Calculations with LDA in CP2K, one candidate at a time, should find which of 14 crystals that contain carbon has an effective electron mass of 0.61 mₑ within 0.02 mₑ. For each candidate, the band gap is already known from earlier calculations:

```
candidate,band gap (eV)
SiC3 (P-4m2),1.34
CaMgSiCO6 (R3),4.25
GeC2O6 (C222),4.89
Si3GeC2N8 (Pm),1.91
CdCO3 (R-3c),2.82
Si4SnC5 (P3m1),0.78
Mg2C (antifluorite),1.94
MgAg2C2O6 (R-3),1.25
SnC7 (P-43m),1.70
SiCO4 (F-43m),6.75
Si2GeSn2CN8 (Pm),1.22
Sb6C5O5 (Cm),0.31
Si3SnC4 (P-43m),1.70
Si7PbC8 (Pm),1.25
```

Earlier results for crystals that contain carbon guide the search. In these crystals, the effective electron mass is mostly larger when the band gap is larger. Starting with Si2GeSn2CN8, we find an effective electron mass of 0.45 mₑ. This is too low, so the next candidate has a larger band gap: Mg2C, with 1.94 eV. It gives 0.20 mₑ. Mg2C does not follow the rule of thumb: its result lies further from the target, so more than the band gap matters. A larger band gap should raise the value, so we try SiCO4 (6.75 eV) and find 0.75 mₑ. A linear estimate gives a band gap of about 5.53 eV. GeC2O6 comes nearest among the remaining candidates, with 4.89 eV, and its result is 0.84 mₑ. With GeC2O6, the result departs from the target despite the rule of thumb, so the band gap alone does not settle it. Since the value is too high, we choose CdCO3, with a smaller band gap of 2.82 eV. The calculation gives 0.60 mₑ. This value meets the target of 0.61 mₑ, so the search has found its crystal.